We look for the biaxial strain in the (0001) plane that brings the minimum direct gap of MgCl2 (CdI2 type) to 6.93 eV, with a tolerance of 0.01 eV, using HSE06@PBE calculations in GPAW. Each crystal structure was first relaxed with r2SCAN+D3(BJ), and the calculations were then performed on the relaxed structures. Calculations can only be run at the following settings: 0, +0.5, +1 and +1.5 %.

We start at +0.5 %, which gives 6.86 eV. This is too low. With only one run it is not clear which way to go, so a second run is made at +1.5 %. It gives 6.71 eV. A straight line through the last two runs reaches the target at about +0.03 %. The nearest available setting is 0 %, which gives 6.94 eV. This result is close enough to the target, so no further runs are needed.